We search 15 crystals that contain selenium for a band gap of 2.71 eV, with a tolerance of 0.07 eV, calculating one candidate at a time with PBEsol in the unnamed code.

The following table gives the known mean atomic mass for each candidate.

| candidate | mean atomic mass (u) |
|---|---|
| Mg2Cd3Te3Se2 (Cm) | 92.66 |
| YbTlSeS (R3m) | 122.12 |
| AlCd2AgSe4 (I-42m) | 84.44 |
| MnPtTeSe (Pma2) | 114.15 |
| MgAu2SiSe3S (Cm) | 89.41 |
| Mg3Zn3SeS5 (P3m1) | 42.36 |
| Cd3TeSeS (P3m1) | 95.98 |
| Nb4SeS3 (P-6m2) | 68.35 |
| RuSe2 (Pa-3) | 86.34 |
| In3AgAs2Se2 (P-4m2) | 95.01 |
| ScSe (NiAs type) | 61.96 |
| Mg2SeS (P3m1) | 39.91 |
| LuSe (wurtzite) | 126.97 |
| MgSiSe3 (R-3) | 57.86 |
| GeSnSeS (R3m) | 75.59 |

Among crystals that contain selenium, a higher mean atomic mass has mostly gone with a smaller band gap in earlier results. This helps us decide which candidate to try.

The search begins with YbTlSeS, for which the result is 0.00 eV. Too low. A lower mean atomic mass should help, so Mg2SeS is next, with a mean atomic mass of 39.91 u. It gives 2.74 eV. This crystal meets the requirement, so no further candidates need to be checked.